### Finding the biaxial strain in the (010) plane that gives GaH3NF3 (Aem2) the density we want

We want to find the biaxial strain in the (010) plane at which GaH3NF3 (Aem2) has a density of 3.303 g/cm³, give or take 0.006 g/cm³. To get there, we run PBEsol in VASP. The runs are limited to 0, +0.75, +1.5 and +2.25 %, with nothing in between.

First try: +1.5 %, which gives 3.261 g/cm³. So far the result is too low. The physics helps here: stretching a crystal usually lowers its density. Following that, we pick 0 %, which comes out at 3.323 g/cm³.

A straight line through the last two runs hits the target at about +0.48 %. The nearest setting we can use is +0.75 %, which gives 3.292 g/cm³. Neither 0 % nor +0.75 % gets within the tolerance of the target, even though 3.303 g/cm³ falls between their results and there is no setting in between. Of the two, +0.75 % comes closest, at 3.292 g/cm³. Drawing a line between them, we'd expect to reach the target near +0.48 %.